Searching among crystals that contain lutetium for a chosen mean nearest-neighbour distance

We look for a crystal with a mean nearest-neighbour distance of 2.7486 Å, within 0.0400 Å, among 9 crystals that contain lutetium, calculating one candidate after another with LDA in GPAW.

What we do know beforehand is the mean atomic mass of every candidate, as follows.

| candidate | structure | mean atomic mass (u) |
|---|---|---|
| LuIn3 | Cu3Au type | 129.9 |
| LuTaO4 | I-4m2 | 70.0 |
| LuAlO3 | R3c | 50.0 |
| LuNbSe4 | P-6m2 | 97.3 |
| La2LuScO6 | P-6m2 | 59.4 |
| LuNi2 | cubic Laves | 97.5 |
| LuAu | CsCl type | 186.0 |
| LuIr | CsCl type | 183.6 |
| LuAuSn | half-Heusler | 163.5 |

Looking at earlier results for crystals that contain lutetium, a higher mean atomic mass generally comes with a larger mean nearest-neighbour distance. This trend, limited to crystals that contain lutetium, shapes the search.

The search opens with LuIn3, and the result is 3.1495 Å. To bring the value down, the next choice has a lower mean atomic mass: LuTaO4, at 70.0 u, giving 1.9862 Å. A straight line through the last two points suggests a mean atomic mass near 109.3 u. Of those left, LuNi2 (97.5 u) comes closest, and yields 2.5710 Å. Here the search runs out of candidates. The guiding rule and the figures gathered over three runs suggest that the crystal in question ought to have a mean atomic mass between 97.5 u and 129.9 u. None of the untried crystals falls within those bounds, however. The best result remains that of LuNi2, at 2.5710 Å.